The question is which of 12 films that contain nickel has a work function of 4.929 eV, within 0.030 eV. The work function is calculated with PBE in SIESTA 5.4.2, one candidate at a time.

For each candidate, the mean nearest-neighbour distance had already been calculated. These values are as follows.

\begin{tabular}{lrrr}
\hline
candidate & crystal structure & film & mean nearest-neighbour distance (Å) \\
\hline
NiCu6(001) & C2/m & 7.6 Å & 2.503 \\
NiRuGe2(110) & P4/mmm & 6.4 Å & 2.549 \\
AlNi(110) & CsCl type & 12.3 Å & 2.476 \\
NiCu(110) & P4/mmm & 10.5 Å & 2.472 \\
Ti2NiPtSi4(010) & – & 13 Å, Ni at the surface & 2.459 \\
NiS(11-20) & NiAs type & 3.4 Å & 2.247 \\
NiIrGe2(100) & Pmn2\_1 & 7.3 Å & 2.422 \\
NiSi2(111) & fluorite & 12.6 Å & 2.347 \\
MgTiNi2Bi2(11-20) & R3m & 6.4 Å & 2.535 \\
Ni4PtSi2Ge(100) & – & 9 Å, Pt at the surface & 2.353 \\
Ni2PtIrSi4(010) & – & 12 Å, Ir at the surface & 2.328 \\
BeFeNi2(110) & P4/mmm & 7.2 Å & 2.279 \\
\hline
\end{tabular}

In earlier results for films that contain nickel, the work function mostly falls as the mean nearest-neighbour distance rises, and this relation guided which candidate came next. For Ni2PtIrSi4(010), the first crystal calculated, the work function is 4.384 eV. This is too low, so a crystal with a smaller mean nearest-neighbour distance is taken next: NiS(11-20), with a mean nearest-neighbour distance of 2.247 Å. It gives 4.940 eV. This crystal is therefore the one that was sought, and the search ended there.